Determination of the pressure at which LaAgSb2 (P4/nmm) reaches a specified Debye temperature

At which pressure does the Debye temperature of LaAgSb2 (P4/nmm) come to 248 K, to within 2 K? Calculations with PBEsol in VASP are used to answer this. Calculations are available only at the following settings: 0, 2, 4 and 8 GPa.

At 0 GPa, the initial calculation yields 238 K.

At the extreme setting used first, the value was too low. This leaves only the settings on one side to be tried. The run at 2 GPa gives 247 K.

This is close enough to the target of 248 K to satisfy the tolerance. The search therefore ends, having required two runs.